The question is which of 12 crystals that contain chromium has a density of 5.915 g/cm³, within 0.200 g/cm³. The density is calculated for one candidate at a time with PET-OMat-S in UPET.

Already known for all candidates is the mean atomic mass. It appears in the table.

| candidate | mean atomic mass (u) |
|---|---|
| Ta3V2CrC6 (C2/m) | 64 |
| CrSnS4 (Cmmm) | 50 |
| CrMoB8 (C2/m) | 23 |
| TiV2Cr2N5 (C2/m) | 32 |
| ScCrH2 (Pmmm) | 25 |
| Cr5Mo3 (P4/mmm) | 68 |
| ZrCr2N3 (I4/mmm) | 40 |
| Nb4CrN5 (I4/mmm) | 49 |
| NbCrC (P2/m) | 52 |
| CrGe2S3 (Immm) | 49 |
| CrPbO3 (cubic perovskite) | 61 |
| ZrCrMoN3 (Imm2) | 47 |

This search draws on earlier results for crystals that contain chromium. In those, the density was mostly higher when the mean atomic mass was higher. The next candidate is chosen accordingly. First, CrMoB8 is calculated. It gives 4.853 g/cm³. This is below the target. The next candidate should have a higher mean atomic mass. The choice is ScCrH2 (25 u), which gives 4.071 g/cm³. The calculation for ScCrH2 did not bring the target closer. Clearly the mean atomic mass does not decide alone. The search continues. A result that is too low calls for a higher mean atomic mass. The candidate ZrCr2N3 has 40 u. It yields 6.388 g/cm³. If the last two results are joined by a straight line, the target corresponds to a mean atomic mass of roughly 37 u. Among those not yet calculated, TiV2Cr2N5 (32 u) is nearest, and the result is 6.019 g/cm³. With this result the search is complete after four runs. This crystal is the answer.